**Tuning the band gap of Sc2AlGaN4 (P3m1) by biaxial strain in the (0001) plane**

Using SIESTA with PBE, runs at several values of the biaxial strain in the (0001) plane are made until the band gap of Sc2AlGaN4 (P3m1) is within 0.01 eV of 2.79 eV. Each crystal structure had first been relaxed with PBEsol, and these calculations build on that. Runs are available only at the following settings: -0.8, 0, +0.8 and +1.6 %.

Starting at 0 %, the calculation gives 2.75 eV. Too low so far. To find out which way to move, a second run is done at +1.6 %, with a result of 2.58 eV. The last step went the wrong way, so the next run is at −0.8 %, on the other side. It gives 2.79 eV. This is close enough to 2.79 eV, so no further runs are needed.